### Finding the biaxial strain in its plane at which PbSe (single layer) reaches the wanted minimum direct gap

The task is to find the biaxial strain in its plane at which PbSe (single layer) has a minimum direct gap of 1.11 eV, within 0.01 eV. I use PBEsol calculations in VASP for it. Keep in mind that the setup allows -2, -1, 0, +1 and +2 % and nothing else.

The first run, at 0 %, gives 1.15 eV. The value lies above the target. To find the direction, I add a run at +2 %, which gives 1.25 eV. Going by a straight line through the last two points, the target lies at about -0.8 %. So I take -1 %, the nearest setting, which gives 1.09 eV. Although 1.11 eV falls between the results for the neighbouring settings -1 % and 0 %, neither of them comes within the tolerance, so the search ends without a match. Of the two, -1 % comes closest with 1.09 eV, and interpolating linearly between them puts the target near -0.7 %.